This search targets a volume per atom of 20.566 Å³, within 0.030 Å³, for SiC2N4 (Pn-3m), varying the biaxial strain in the (111) plane. All runs use PBEsol in VASP. Calculations are available only at the following settings: 0, +1.2, +2.4 and +3.6 %.

Starting at 0 %, the calculation returns 21.197 Å³. The first run used the extreme setting at one end of the available range, and its value was already too high. Only settings on one side of it could therefore bring the value down, and the next run used +1.2 %, which gave 21.090 Å³. Not far enough yet, though in the right direction. At +2.4 %, further along, the result is 20.692 Å³.

The last step went in the right direction but not far enough. The next run, further on at +3.6 %, gives 20.564 Å³. This meets the target within the tolerance. In total, four runs were needed. Between the runs, the interpolated setting for exactly 20.566 Å³ is about +3.58 %.